Search over number of layers for a target electron affinity in SnO (P4/nmm)

Using CP2K with PBE+D3(BJ), we look for the number of layers at which the electron affinity of SnO (P4/nmm) comes to 3.421 eV, to within 0.080 eV. At settings other than 1, 2, 3 and 4 layers, no runs can be done.

The search begins at 4 layers, with a result of 3.814 eV. With the first run at a limit of the range and its value too high, the remaining choices all lie on one side. The run at 3 layers yields 3.672 eV. Since the last step fell short, the next run goes further, to 2 layers, and gives 3.378 eV. The target of 3.421 eV is met within the tolerance, and the search is complete after three runs.